# Choosing biaxial strain in the (110) plane to set the volume per atom of Zr2CuSe4 (spinel)

Question: what biaxial strain in the (110) plane gives Zr2CuSe4 (spinel) a volume per atom of 22.523 Å³, within 0.010 Å³? The runs below use PBEsol as implemented in VASP. I can run calculations only at the following settings: -0.5, 0, +0.5 and +1 %.

At 0 %, the result is 22.434 Å³.

So far the result is too low. Because stretching a crystal usually gives it more volume, the next run used +1 %. It gives 22.618 Å³.

A linear estimate from the two latest runs gives about +0.48 %. The closest setting I can use is +0.5 %. It gives 22.524 Å³.

The value is close enough to 22.523 Å³, so I end the search after three runs.